## Selecting a crystal from the zinc-doped crystals by its substitution energy

We sought which of 13 zinc-doped crystals has a substitution energy of 9.2 eV, within 0.1 eV, calculating the substitution energy one candidate at a time with r2SCAN+rVV10 in the unnamed code.

Earlier calculations provide the distance to the site's neighbours for every candidate, as summarized below.

| candidate | crystal structure | defect | mean distance to neighbours (Å) |
|---|---|---|---|
| AlIn | P4/mmm | Zn-doped, cell of 32 atoms | 2.988 |
| Al3Cu2 | P-3m1 | Zn-doped, cell of 30 atoms | 2.654 |
| V3Cu2 | I4/mmm | Zn-doped, cell of 25 atoms | 2.710 |
| NiCuPd4Sn2 | Pmmm | Zn-doped, cell of 32 atoms | 2.747 |
| Ga3InP4 | Amm2 | Zn-doped, cell of 32 atoms | 2.330 |
| NiIr2RuSi8 | Cmmm | Zn-doped, cell of 24 atoms | 2.505 |
| BaBBiS4 | P-1 | Zn-doped, cell of 42 atoms | 2.193 |
| CuInS2 | P-4m2 | Zn-doped, cell of 32 atoms | 2.336 |
| FeNi3 | Cu3Au type | Zn-doped, cell of 32 atoms | 2.498 |
| TaAl5Rh4 | P4/mmm | Zn-doped, cell of 40 atoms | 2.580 |
| Al2Ga4PN5 | P3m1 | Zn-doped, cell of 48 atoms | 2.044 |
| Ga6P5N | Cm | Zn-doped, cell of 36 atoms | 2.135 |
| SrTiO3 | cubic perovskite | Zn-doped, cell of 40 atoms | 2.002 |

Earlier results for zinc-doped crystals show that those with a larger distance to the site's neighbours mostly have a lower substitution energy. This guides the choice among the candidates.

A first calculation for Zn-doped NiCuPd4Sn2 gives 0.2 eV.

Since the result falls short of the target, we moved to a smaller distance to the site's neighbours and calculated Zn-doped SrTiO3 (2.002 Å), obtaining 9.2 eV.

Since this lies within the tolerance, this crystal is the one that was looked for, and two runs were needed in all.